### Search over thickness of a hydrogen-capped film with (10-11) faces for a target ionisation energy in C (R-3)

At which thickness of a hydrogen-capped film with (10-11) faces does the ionisation energy of C (R-3) reach 4.6 eV, within 0.1 eV? Calculations with PBEsol in VASP answer this. Runs are possible only at 4, 7.1, 10.3 and 13.4 Å.

Starting at 10.3 Å yields 3.9 eV. Since the value is too low and a single run cannot tell the direction, 7.1 Å is tried next, giving 4.1 eV. Right direction, but short of the target. Going on to 4 Å gives 4.6 eV. The target of 4.6 eV is met within the tolerance, and the search is complete after three runs.

All runs described above are listed below in the order in which they were made.

```
thickness (Å)  ionisation energy (eV)
10.3                              3.9
7.1                               4.1
4                                 4.6
```